For GeSe (single layer), we look for the biaxial strain in its plane at which the maximum zone-centre phonon frequency without LO shift comes to 233.89 cm⁻¹ within 0.50 cm⁻¹. All runs use PBE and are done in GPAW 26.7.0. Runs can be done at -2, -1, 0, +1 and +2 %, but not at any setting in between or beyond.

The first run, at 0 %, gives 231.11 cm⁻¹.

The value is below the target, but one run alone cannot tell us which way to move. A second run at −2 % gives 225.60 cm⁻¹.

Drawing a straight line through the last two points puts the target near +1.0 %, so we run at +1 %, the closest setting available, and get 233.54 cm⁻¹.

This lies within the tolerance, and we stop here after three runs.